**A crystal with a chosen density among crystals that contain silicon**

There are 17 crystals that contain silicon to choose from. We want one with a density of 6.97 g/cm³, give or take 0.30 g/cm³. We calculate one candidate at a time with SevenNet-0 in SevenNet 0.13.0. The mean atomic mass of each candidate is already known. It is listed below.

| candidate | structure | mean atomic mass (u) |
|---|---|---|
| NiRu3Si4 | Pm | 59.28 |
| NiPdSiGe | Pmm2 | 66.46 |
| Mg2TiSiO6 | R-3 | 22.06 |
| HfTiSi4 | Amm2 | 56.45 |
| Si3GeO8 | P3 | 23.74 |
| LaAlSi | I4_1md | 64.66 |
| Si3Ge5Sn2 | P3m1 | 68.48 |
| Si3Sn2Pb2C3 | R3m | 77.21 |
| MnSi | P2_13 | 41.51 |
| Ni2PdIrSi4 | Pm | 66.05 |
| TiSi2SnO8 | Pmmn | 29.23 |
| Si7Sn | P-4m2 | 39.41 |
| La4InSi4Sn | P4/m | 90.15 |
| NiPt3Si4 | Cmc2_1 | 94.53 |
| In2Si2O7 | C2/m | 36.16 |
| Hf3Co3SiGe2 | P-6 | 98.40 |
| Ti3WSi8 | Amm2 | 46.01 |

The choice was guided by earlier results for crystals that contain silicon. In that group, those with a higher mean atomic mass mostly have a higher density.

Our first candidate is Si3GeO8, with a calculated density of 2.36 g/cm³. That value is too low. We move to a higher mean atomic mass and take Si3Ge5Sn2, whose mean atomic mass is 68.48 u. The result is 4.59 g/cm³. The result is below the target. The next candidate should have a higher mean atomic mass. We choose NiPt3Si4, at 94.53 u. It gives 10.71 g/cm³. Fitting a straight line to the last two results, we expect the target at a mean atomic mass of about 78.61 u. The best match left is Si3Sn2Pb2C3, with 77.21 u. This gives 6.81 g/cm³. The value is close enough to 6.97 g/cm³. This crystal is the answer.